This search goes through 11 crystals that contain yttrium, one at a time, until one shows a maximum zone-centre phonon frequency without LO shift of 581.66 cm⁻¹ within 10.00 cm⁻¹. Method: PET-MAD-S 1.6 in UPET 0.3.1.

Earlier calculations give the bulk modulus of every candidate:

| candidate | bulk modulus (GPa) |
|---|---|
| Y2ScInN4 (R3m) | 166 |
| Y3Sc2GaN6 (Cm) | 160 |
| YSn3 (Cu3Au type) | 56 |
| YScGa2N4 (R-3m) | 203 |
| LiYF4 (R-3m) | 56 |
| Y2Sc3N5 (I4/mmm) | 164 |
| YSc2N3 (I4/mmm) | 167 |
| YInN2 (P4/nmm) | 154 |
| Y2Sc5N7 (R-3m) | 175 |
| YScIn2N4 (Pmmm) | 185 |
| Y2TlCuS4 (Cmcm) | 57 |

In crystals that contain yttrium, bulk modulus is a useful guide, since earlier results mostly pair a higher bulk modulus with a higher maximum zone-centre phonon frequency without LO shift.

A first calculation for YScGa2N4 gives 673.60 cm⁻¹. Since the value is too high, YSc2N3 is tried next for its lower bulk modulus of 167 GPa. It gives 584.69 cm⁻¹. Found after two runs: this crystal is within the tolerance of the target value.